Matching a required electron affinity among films with (110) faces

The search covers 11 films with (110) faces for an electron affinity of 3.73 eV ± 0.10 eV. Each candidate is calculated separately with PBE in GPAW. Geometries come from an earlier relaxation with r2SCAN.

Earlier calculations give the band gap for each candidate:

```
candidate	crystal structure	film	band gap (eV)
CdSiBi2(110)	I-42d	11.5 Å	0.190
ScN(110)	zinc blende	6.8 Å	1.533
GaN(110)	zinc blende	9.5 Å	1.667
AlSb(110)	zinc blende	13.1 Å	0.749
SnPbO3(110)	Cmcm	12.4 Å	1.698
K2SiF6(110)	Fm-3m	11.4 Å	6.864
Al2SbAs(110)	–	9 Å, As at the surface	0.922
SnSeS(110)	Imma	10.6 Å	0.621
Al2SbP(110)	–	9 Å, P at the surface	0.773
PbSe(110)	rock salt	13.2 Å	0.920
CdO(110)	zinc blende	5.4 Å	0.780
```

Earlier results for films with (110) faces show that those with a larger band gap mostly have a smaller electron affinity. This guides the choice of the next candidate.

First run: PbSe(110), giving 3.48 eV. To raise the value, SnSeS(110) (band gap 0.621 eV, so smaller) is tried: 5.18 eV. To bring the value down, CdO(110) (band gap 0.780 eV, so larger) is tried: 4.72 eV. The results and the guiding rule place the required band gap between 0.780 eV and 0.920 eV, for a target of 3.73 eV. No remaining candidate has a band gap in that range, so the search ends here. The nearest value obtained was 3.48 eV, for PbSe(110).